For MgB2 (P6/mmm), the question is which pressure brings the density to 2.68 g/cm³, within 0.01 g/cm³. This is answered by calculations with PBEsol in the unnamed code. Runs are limited to -2, -1, 0, 0.9, 2.1, 4.5, 9, 15, 22.5 and 30 GPa, and no intermediate settings are available.

The initial calculation at 22.5 GPa yields 3.03 g/cm³. So far the value is too high. It is known that pressure raises the density. The search therefore moves to 2.1 GPa, which gives 2.72 g/cm³. From the last two runs, a linear estimate puts the target at roughly -0.53 GPa. The run at -1 GPa, the nearest available setting, gives 2.66 g/cm³. The last two results define a straight line that meets the target at about 0.03 GPa. At 0 GPa, the nearest setting available, the value is 2.68 g/cm³. This agrees with the target of 2.68 g/cm³ within the tolerance, and the search ends after four runs.